Which of 10 crystals that contain tungsten has a maximum zone-centre phonon frequency without LO shift of 297.30 cm⁻¹, within 20.00 cm⁻¹? The maximum zone-centre phonon frequency without LO shift is calculated for one candidate at a time with MACE-MPA-0 in MACE 0.3.16.

Candidates and their mean nearest-neighbour distance, from prior calculations:

```
candidate  structure  mean nearest-neighbour distance (Å)
MnW3            R-3m                                2.699
TaWGe2        P4/mmm                                2.572
Nb3W2Mo         P3m1                                2.793
Hf4W2BN        P-3m1                                2.446
V5WN6           C2/m                                2.071
HfVWC3         P-3m1                                2.169
WMo3C4          Imm2                                2.189
HfWO4         P4/mmm                                2.189
WMoN2       P6_3/mmc                                2.161
Nb2WCN2         P3m1                                2.198
```

For crystals that contain tungsten, previous results link a larger mean nearest-neighbour distance to a lower maximum zone-centre phonon frequency without LO shift in most cases, which informs the next choice. The search starts with HfWO4, which gives 600.36 cm⁻¹. The value is above the target, so MnW3 comes next. Its mean nearest-neighbour distance, 2.699 Å, is larger, and its result is 213.31 cm⁻¹. Linear estimate: mean nearest-neighbour distance about 2.588 Å. Nearest remaining candidate: TaWGe2, at 2.572 Å. Result: 225.45 cm⁻¹. Since the value is below the target, a candidate with a smaller mean nearest-neighbour distance follows: Hf4W2BN, at 2.446 Å. Result: 448.03 cm⁻¹. After four runs, no match was found. The results so far and the rule that guided the search place the wanted mean nearest-neighbour distance between 2.446 Å and 2.572 Å, and no untried candidate falls in that range. The closest result was that of TaWGe2, at 225.45 cm⁻¹.